### Finding a crystal with the required band gap among crystals of space group P3m1

We seek, among 13 crystals of space group P3m1, one with a band gap of 0.5 eV (tolerance 0.1 eV). Candidates are calculated one by one with PBEsol+D3 in GPAW. The geometries used here come from relaxations with r2SCAN. For every candidate the mean atomic mass is known in advance:

| candidate | mean atomic mass (u) |
|---|---|
| Sr2IBr2Cl | 82.90 |
| ZnCd5Te4Se2 | 107.98 |
| InSiCN | 42.23 |
| ZnHgTeS | 106.41 |
| GeC | 42.32 |
| MgCdO2 | 42.18 |
| AgGaS2 | 60.43 |
| AlGa2InSb4 | 96.04 |
| ZnCdHgSe3 | 102.55 |
| LuMgCuAs2 | 82.53 |
| AlInAs2 | 72.91 |
| SnC | 65.36 |
| MgZnO2 | 30.42 |

In earlier results for crystals of space group P3m1, the mean atomic mass and band gap mostly move in opposite directions, a higher mean atomic mass going with a smaller band gap. This shapes the choice. We begin with ZnHgTeS, which gives 0.0 eV. The value is too low. Moving to a lower mean atomic mass, AlGa2InSb4 (96.04 u) gives 0.0 eV. Too low, so LuMgCuAs2 is tried next, with its lower mean atomic mass of 82.53 u. Result: 0.2 eV. Linearly, the target corresponds to a mean atomic mass of about 62.26 u. Among the remaining crystals, AgGaS2, with 60.43 u, is nearest. It gives 0.8 eV. The linear estimate for the mean atomic mass is about 71.48 u. The nearest candidate left is AlInAs2 (72.91 u), giving 0.5 eV. This crystal therefore meets the requirement, which ends the search.